Finding a crystal with a given maximum zone-centre phonon frequency without LO shift among crystals of three elements

To find which of 9 crystals of three elements reaches a maximum zone-centre phonon frequency without LO shift of 235.02 cm⁻¹ within 20.00 cm⁻¹, candidates are calculated in turn with SevenNet-l3i5 in SevenNet 0.13.0. The volume per atom of each candidate is already known from earlier calculations and is listed in the table below.

```json
[
  {"candidate": "AlInO3", "structure": "R32", "volume per atom (Å³)": 10.90},
  {"candidate": "CoIrSi", "structure": "P6_3/mmc", "volume per atom (Å³)": 12.37},
  {"candidate": "TaNbC2", "structure": "P-3m1", "volume per atom (Å³)": 11.98},
  {"candidate": "HfV3N4", "structure": "P4/mmm", "volume per atom (Å³)": 9.56},
  {"candidate": "CaMg2N2", "structure": "P-3m1", "volume per atom (Å³)": 13.42},
  {"candidate": "Hf2TiSe6", "structure": "Immm", "volume per atom (Å³)": 22.53},
  {"candidate": "Gd2PSe", "structure": "R-3m", "volume per atom (Å³)": 24.45},
  {"candidate": "Zr4Ni3P8", "structure": "P-4m2", "volume per atom (Å³)": 15.26},
  {"candidate": "MgZn2O3", "structure": "I-4m2", "volume per atom (Å³)": 12.34}
]
```

Previous work on crystals of three elements indicates that a larger volume per atom usually accompanies a lower maximum zone-centre phonon frequency without LO shift. This relation helps decide which candidate to try next.

1. For TaNbC2, the first candidate, the result is 549.51 cm⁻¹.
2. Since the last result is too high, Hf2TiSe6 is chosen next for its larger volume per atom of 22.53 Å³. The calculation gives 192.51 cm⁻¹.
3. To raise the value toward the target, we move to a smaller volume per atom with Zr4Ni3P8, whose volume per atom is 15.26 Å³. Its result is 361.29 cm⁻¹.

After three runs, the search ends without a match. The results so far, taken together with the rule that guided the search, indicate that the wanted crystal should have a volume per atom between 15.26 Å³ and 22.53 Å³. None of the untried candidates falls in that range, however. The closest result was that of Hf2TiSe6, at 192.51 cm⁻¹.